# Effect of thickness of a film with (110) faces on the mean nearest-neighbour distance of Rb2IBr (P4/mmm), with a target value in view

Using PBEsol in GPAW, I look for the thickness of a film with (110) faces at which Rb2IBr (P4/mmm) reaches a mean nearest-neighbour distance of 3.439 Å, within 0.002 Å. Runs are available at 7.1, 10.6, 14.2 and 17.7 Å and at no other settings.

My first run is at 10.6 Å. It gives 3.466 Å.

Too high so far. I probe 14.2 Å to see which way the value moves, and obtain 3.467 Å.

The value moved away from the target, so I go the other way, to 7.1 Å. It gives 3.440 Å.

This result lies within the tolerance of the target, and I stop after three runs.